Search over biaxial strain in the (10-10) plane for a target band gap of CdTe (wurtzite)

Which biaxial strain in the (10-10) plane gives CdTe (wurtzite) a band gap of 1.286 eV within 0.010 eV? Calculations with GLLB-SC in GPAW 26.7.0 answer this. The geometries come from a prior relaxation with r2SCAN. The accessible settings are limited to -1.6, -0.8, 0, +0.8 and +1.6 %.

We start at 0 % and obtain 1.378 eV.

The result is above the target. A run at −0.8 % shows which way to move, giving 1.389 eV.

That step moved away from the target. On the other side, +0.8 % gives 1.282 eV.

With the result this close to 1.286 eV, within the tolerance, no further runs are needed. The search took three runs.

Interpolation between the runs puts the exact value of 1.286 eV at about +0.767 %.